The aim was to find the share of As replaced by N at which BAs (wurtzite) attained a static permittivity of 6.7 within 0.2. Calculations were performed with PBEsol in the unnamed plane-wave code. Only the settings 33.3, 50, 83.3 and 100 % were available for the calculations.

The first run, at 83.3 %, gave 8.1.

The result exceeded the target. Since one run could not indicate the direction, a further run followed at 100 %, which gave 6.8.

With this value within the tolerance, the search ended.